## Adjusting the strain along [11-20] under uniaxial stress to set the band gap of ScInN2 (R3m)

The question was at which strain along [11-20] under uniaxial stress the band gap of ScInN2 (R3m) would reach 1.211 eV, within 0.005 eV. Calculations with PBE in VASP 6.6.1 were used to answer it. Calculations could be performed at 0, +0.75, +1.5 and +2.25 %, and at these settings alone.

Starting at +0.75 %, the calculation gave 1.177 eV. As the result lay below the target and the direction was not yet known, a second run was made at 0 %. This gave 1.211 eV. This lay within the tolerance of the target, and the search ended there after two runs.